**Adjustment of strain along [0001] under uniaxial stress to reach a chosen density for WMoTe4 (P-6m2)**

This section determines the strain along [0001] under uniaxial stress at which the density of WMoTe4 (P-6m2) reaches 9.030 g/cm³, within 0.010 g/cm³. The answer is obtained from PBE+D3(BJ) calculations in VASP. The available runs are restricted to the settings -3.6, -2.4, -1.2 and 0 %.

The first run, at -3.6 %, gives 9.287 g/cm³. The last value was too high. Because stretching a crystal usually lowers its density, the search continued at -1.2 %, where the value is 9.122 g/cm³.

Drawing a straight line through the two most recent results gives about +0.1 % for the target. The run at 0 %, the nearest available setting, gives 9.035 g/cm³. The result agrees with the target of 9.030 g/cm³ within the tolerance, so no further run is needed.